Among 10 tin-doped crystals, which reaches a substitution energy of 1.77 eV to within 0.20 eV? Unnamed-code calculations with r2SCAN, one candidate at a time, will tell. Earlier calculations give the following distances to the site's neighbours for the candidates.

\begin{tabular}{lrrr}
\hline
candidate & crystal structure & defect & mean distance to neighbours (Å) \\
\hline
AlP & NiAs type & Sn-doped, cell of 72 atoms & 2.623 \\
In4SbAs2P & P3m1 & Sn-doped, cell of 32 atoms & 2.746 \\
Al3GaO6 & R3 & Sn-doped, cell of 40 atoms & 2.175 \\
ZrTi4N5 & C2/m & Sn-doped, cell of 30 atoms & 2.170 \\
GaInN2 & Cm & Sn-doped, cell of 36 atoms & 2.101 \\
Ga2Mo2C & P6\_3/mmc & Sn-doped, cell of 40 atoms & 2.933 \\
Ag2GeS3 & Cmc2\_1 & Sn-doped, cell of 36 atoms & 2.422 \\
Pb2SeS & P4/mmm & Sn-doped, cell of 32 atoms & 3.018 \\
ZnGeAs2 & I-42d & Sn-doped, cell of 32 atoms & 2.598 \\
TiAlCu2 & Heusler & Sn-doped, cell of 32 atoms & 2.694 \\
\hline
\end{tabular}

Guide for the choice: in earlier results for tin-doped crystals, the substitution energy was mostly lower where the distance to the site's neighbours was larger. We start with Sn-doped In4SbAs2P and obtain 1.23 eV. The value falls short of the target, so the next candidate has a smaller distance to the site's neighbours. Sn-doped AlP, at 2.623 Å, gives 1.71 eV. This crystal is the one sought, and the search ends here.